Target: a volume per atom of 9.92 Å³ for Ti3Mo5CN7 (Cm), to within 0.02 Å³, by varying the biaxial strain in the (010) plane. Calculations were done with PET-OMAD-S in UPET 0.3.1. We can carry out calculations at 0, +1.2, +2.4 and +3.6 %, and at no other settings.

At 0 % the result is 9.76 Å³. The value so far is too low. Since stretching a crystal usually gives it more volume, the next run uses +2.4 %, which gives 10.08 Å³. The last two points, joined by a straight line, meet the target at about +1.2 %. We used +1.2 %, the nearest setting, which gives 9.91 Å³. That is within the tolerance of the target, so the search stops here.

Every run mentioned above appears in the table that follows, listed in order of calculation.

| strain (%) | volume per atom (Å³) |
|---|---|
| 0 | 9.76 |
| 2.4 | 10.08 |
| 1.2 | 9.91 |